### How the biaxial strain in the (110) plane can be chosen to give GaInSe2 (I4/mcm) a set density

For GaInSe2 (I4/mcm), we look for the biaxial strain in the (110) plane that brings the density to 5.207 g/cm³, allowing a deviation of 0.010 g/cm³, and we do so by running PET-OMat-S calculations in UPET. In answering this, we are restricted to the settings at which a run can be made, namely -1.5, -0.75, 0, +0.75 and +1.5 %.

Our first run is made at 0 % and returns 5.303 g/cm³. We know that stretching a crystal usually lowers its density. With the current value too high, this points us toward +0.75 %, and the run there gives 5.251 g/cm³.

The straight line through the two most recent runs crosses the target at about +1.38 %. Taking the closest available setting, +1.5 %, we find 5.200 g/cm³. The result therefore lies close enough to the target of 5.207 g/cm³, and we stop after three runs.